Among 12 crystals that contain hydrogen, we want one whose band gap is 1.31 eV, within 0.20 eV. The band gap is calculated for each candidate in turn, with r2SCAN in VASP 6.6.1. Structural relaxation was done separately and earlier, with PBE.

Here is the known mean atomic mass for every candidate.

```
candidate,mean atomic mass (u)
Rb3NaH4 (Pmmm),35.43
NiHI (P6_3/mmc),62.20
AlTlH4 (C2/c),39.23
MgH2 (rutile),8.77
TiH2 (fluorite),16.63
LiAg3Pd2H4 (Amm2),54.74
KBH4 (F-43m),8.99
PrH3O3 (P6_3/m),27.42
ScTaH2 (Pmmm),56.98
MgTlH3 (cubic perovskite),46.34
NaTeH6O6F (R3),18.11
Al2GaH9 (P-3m1),11.06
```

For crystals that contain hydrogen, earlier results point to a trend: as the mean atomic mass goes up, the band gap mostly goes down. So a higher mean atomic mass suggests a smaller band gap, and we pick accordingly.

Starting with AlTlH4, we get a band gap of 1.52 eV. The result is above target, so a higher mean atomic mass is called for. LiAg3Pd2H4 has 54.74 u and comes out at 0.00 eV. A linear estimate from the last two points lands at about 41.37 u for mean atomic mass. The closest remaining candidate is MgTlH3 (46.34 u), which gives 1.30 eV. This is the crystal we were looking for, so the search stops after three runs.